The search concerned 13 crystals that contain phosphorus. A band gap of 1.228 eV, with a tolerance of 0.070 eV, was to be found, and the candidates were calculated one at a time at the HSE06 level with VASP. The geometries used were obtained from a preceding relaxation with r2SCAN. The table below gives the previously known mean atomic mass of each candidate.

| candidate | structure | mean atomic mass (u) |
|---|---|---|
| Al3Sb2As4P | Imm2 | 65.51 |
| Al2In3P5 | R3m | 55.33 |
| In2AsP | P4/mmm | 83.88 |
| Ga2BAsP2 | I-4m2 | 47.85 |
| In4BiSbP2 | Pmm2 | 106.50 |
| In2AsP | Imma | 83.88 |
| Y4P2Te3 | P-43m | 88.93 |
| Al2B2AsP3 | Amm2 | 30.43 |
| B3AsP2 | Cmc2_1 | 28.22 |
| In6As5P | Cm | 91.21 |
| GaIn5As5P | Cm | 87.45 |
| BaSrZnP2 | Cmc2_1 | 70.46 |
| Al2In6AsP7 | P3m1 | 64.66 |

For crystals that contain phosphorus, it was found earlier that the band gap is mostly smaller where the mean atomic mass is higher. This trend is used in selecting candidates.

The search was started with GaIn5As5P. Its band gap was found to be 0.621 eV. A result below the target was obtained, so Al3Sb2As4P was selected, having a lower mean atomic mass of 65.51 u. The calculation gave 0.000 eV. The result for Al3Sb2As4P moved away from the target, contrary to the rule of thumb. The mean atomic mass is therefore not the only factor, and the search was continued. Since the last result was too low, a candidate with a lower mean atomic mass was taken. For B3AsP2 (28.22 u), 1.750 eV was obtained. A linear estimate from the last two results indicated a mean atomic mass of about 39.34 u. The nearest remaining candidate, Ga2BAsP2 (47.85 u), yielded 1.187 eV. The target of 1.228 eV is thus met within the tolerance, and the search is concluded after four runs.